# Locating a prescribed transverse speed of sound among crystals of space group P4/mmm

The aim of this search is to find which of 13 crystals of space group P4/mmm has a transverse speed of sound of 1.991 km/s, within 0.070 km/s. The transverse speed of sound is calculated for one candidate at a time with MACE-MPA-0 in MACE 0.3.16.

The search can draw on the mean atomic mass, which is known for each candidate and listed below.

```
candidate	mean atomic mass (u)
Mn2ReSnC	85.36
NiAgPt2	139.18
NbP4	43.36
BaHf2PbO6	79.75
Sr2VAsO6	39.71
GaInP2	61.62
TiNb2Ru3	89.48
SrCa2PbO	78.20
Ba2ZrHfO6	64.04
La2AlFeO6	45.66
HfTiN2	63.59
HfAl2GeO6	40.11
NbCu6Mo	71.27
```

For crystals of space group P4/mmm, a higher mean atomic mass has mostly been accompanied by a lower transverse speed of sound in earlier results. This relation is used to direct the search. The search started from GaInP2, for which the calculated transverse speed of sound is 2.806 km/s. The last result is too high, so a crystal with a higher mean atomic mass was taken next: TiNb2Ru3, with a mean atomic mass of 89.48 u. It gave 2.606 km/s. Because the result is too high, a candidate with a higher mean atomic mass followed, namely NiAgPt2 with 139.18 u. The calculated value is 1.986 km/s. The result matches the target of 1.991 km/s, so this is the crystal that was looked for.